Searching crystals that contain antimony for a given effective hole mass

Which of 13 crystals that contain antimony has an effective hole mass of 0.315 mₑ, within 0.030 mₑ? This is answered by calculating the effective hole mass of one candidate at a time, with r2SCAN in VASP 6.6.1. Listed below is the minimum direct gap for each candidate, known from calculations carried out earlier.

```
candidate      structure  minimum direct gap (eV)
Al6SbAs5            P3m1                      1.3
AlGaSbAs      I2_12_12_1                      1.1
Al3Ga2Sb5            R3m                      0.9
Al2GaSb2P           Imm2                      0.9
K2LiSbI6           Fm-3m                      2.4
Al3GaSb2AsP           Pm                      1.1
AlGa3Sb4            P3m1                      0.4
Zn2Si2SbAsP2          P1                      1.1
MgSnSbP       I2_12_12_1                      0.8
LiMgSb            P6_3mc                      2.0
PbSbAsO6            P312                      3.0
AlGa2Sb2P           P3m1                      0.5
YSbO4           I4_1/amd                      3.1
```

Earlier results for crystals that contain antimony show that those with a larger minimum direct gap mostly have a larger effective hole mass. This guides the choice of candidates.

The first candidate is PbSbAsO6, and its effective hole mass comes out as 0.643 mₑ. The last result is too high, so a crystal with a smaller minimum direct gap is next: K2LiSbI6, whose minimum direct gap is 2.4 eV. It gives 0.816 mₑ. Contrary to the rule of thumb, K2LiSbI6 moved the result away from the target. The minimum direct gap alone does not decide the outcome, and the search goes on. To bring the result down, the search picks a crystal with a smaller minimum direct gap: AlGaSbAs (1.1 eV). It gives 0.221 mₑ. A linear estimate from the last two results places the target near a minimum direct gap of 1.3 eV. The closest remaining candidate is Al6SbAs5, at 1.3 eV. It gives 0.298 mₑ. This crystal fits the search, and no further candidates are needed.